## Minimum optical phonon frequency of WSi2 (I4/mmm) as a function of shear strain between [110] and [001]

The shear strain between [110] and [001] is sought at which WSi2 (I4/mmm) has a minimum optical phonon frequency of 257.06 cm⁻¹, with a tolerance of 0.40 cm⁻¹. Calculations with LDA in VASP decide the question. Only the settings 0, +1.5, +3 and +4.5 % can be computed.

The first run, at 0 %, gives 265.42 cm⁻¹.

An extreme setting was used first and gave a value above the target. The search is thus confined to the settings on the opposite side, of which +3 % is taken next. It yields 261.50 cm⁻¹.

Since the value approached the target without reaching it, the setting is moved further, to +4.5 %, giving 257.17 cm⁻¹.

With this result the target of 257.06 cm⁻¹ is reached within the tolerance, and the search stops.